Our question is at what pressure the lattice parameter c of PtPb4 (P4/nbm) reaches 5.668 Å, allowing a tolerance of 0.010 Å. To answer it, we run calculations with PBEsol in VASP. Only 0, 1.5, 3, 4.5 and 6 GPa are available as settings for the runs, and any answer must be chosen from among them.

Our first calculation, at 0 GPa, yields 5.901 Å. Since the result so far is too high and since pressure usually shortens the lattice parameters, the sensible next step is 3 GPa. Running it gives 5.764 Å.

From a linear estimate based on the latest two runs, the target should be reached at about 5.1 GPa. We choose 4.5 GPa as the nearest setting and obtain 5.715 Å. A linear estimate from the last two runs points to roughly 5.9 GPa. The nearest setting we can use is 6 GPa, which gives 5.675 Å. The result lies within the tolerance, which means the search is finished. Reaching 5.668 Å took four runs.

The following table sums up each run discussed so far, starting with the earliest.

```
pressure (GPa),c (Å)
0,5.901
3,5.764
4.5,5.715
6,5.675
```